Search over biaxial strain in the (11-20) plane for a set mean nearest-neighbour distance of Zr2CS (P6_3/mmc)

The question is which biaxial strain in the (11-20) plane brings the mean nearest-neighbour distance of Zr2CS (P6_3/mmc) to 2.3804 Å, within 0.0040 Å. Calculations with PET-OMAD-S in UPET 0.3.1 answer it. The available settings are -1.2, 0, +1.2 and +2.4 %. No others can be run.

The first run, at 0 %, gives 2.3942 Å. The value so far is too high. It is known that stretching a crystal usually moves its atoms apart. This points to -1.2 %. The run there gave 2.3728 Å. No setting meets the target. The neighbouring settings -1.2 % and 0 % bracket 2.3804 Å. Neither result is within the tolerance. The closer one is -1.2 %, at 2.3728 Å. A straight line between the two reaches 2.3804 Å at about -0.8 %.